## Determination of the strain along [0001] under uniaxial stress at which CeAuSn (P6_3mc) attains a prescribed volume per atom

The following question is considered: at which strain along [0001] under uniaxial stress is a volume per atom of 23.954 Å³ obtained for CeAuSn (P6_3mc), within 0.020 Å³? It is answered by calculations with PBEsol in VASP 6.6.1. The settings open to calculation are restricted to -1, 0, +1 and +2 %.

At +1 %, the first run yields 24.069 Å³. Because the current result is too high and stretching a crystal usually gives it more volume, the search proceeds to -1 %. The value found there is 23.817 Å³. A straight line through the last two runs reaches the target at about +0.1 %. The nearest available setting is 0 %, which gives 23.944 Å³. Since this falls within the tolerance, the search is complete, three runs having been made.

The following table records all of the runs described above, in chronological order.

```
strain (%)	volume per atom (Å³)
1	24.069
-1	23.817
0	23.944
```